**Density of SrTiO3 (P6_3/mmc) and the biaxial strain in the (0001) plane required for a given value**

The density of SrTiO3 (P6_3/mmc) is to be brought to 4.758 g/cm³, within 0.010 g/cm³, by adjusting the biaxial strain in the (0001) plane. Each run is a rigid-ion Morse calculation in LAMMPS 22 Jul 2025. Only the settings 0, +1.2, +2.4 and +3.6 % may be used for the runs.

The initial run is made at 0 % and gives 4.846 g/cm³. The value so far is too high. Since stretching a crystal usually lowers its density, the next setting is +1.2 %, which gives 4.756 g/cm³. That result lies within the tolerance, and the search is complete. The runs, interpolated, put exactly 4.758 g/cm³ at a setting of about +1.17 %.